Question: which of 12 crystals that contain copper has a minimum direct gap of 3.7 eV, within 0.1 eV? The minimum direct gap is calculated for one candidate at a time, with PBE0 in VASP 6.6.1. All calculations start from structures relaxed with r2SCAN.

Known mean atomic masses of the candidates:

<table>
<tr><th>candidate</th><th>mean atomic mass (u)</th></tr>
<tr><td>BaCu2Se2 (I4/mmm)</td><td>84.47</td></tr>
<tr><td>BaCu2S2 (I4/mmm)</td><td>65.71</td></tr>
<tr><td>CsCuBr3 (C222_1)</td><td>87.23</td></tr>
<tr><td>GaCuW2O8 (C2/c)</td><td>52.41</td></tr>
<tr><td>GaInCu2O4 (P2/m)</td><td>46.95</td></tr>
<tr><td>ZnCu2SnSeS3 (P1)</td><td>60.79</td></tr>
<tr><td>Cu2ZnSnSe4 (I-4)</td><td>78.38</td></tr>
<tr><td>AlInCu2O4 (P2/m)</td><td>41.61</td></tr>
<tr><td>CuBiO2 (Immm)</td><td>76.13</td></tr>
<tr><td>AlCuSe2 (R3m)</td><td>62.12</td></tr>
<tr><td>NaCuH2S2 (Pm)</td><td>25.45</td></tr>
<tr><td>CuSiSbS (R3m)</td><td>61.36</td></tr>
</table>

Among crystals that contain copper, a higher mean atomic mass mostly goes with a smaller minimum direct gap, according to earlier results. The choice follows this. Starting with BaCu2S2, the minimum direct gap comes out at 2.1 eV. To bring the value up, NaCuH2S2 is chosen (mean atomic mass 25.45 u, lower). Result: 3.7 eV. Close enough to 3.7 eV, so this crystal is the answer. Stopped after two runs.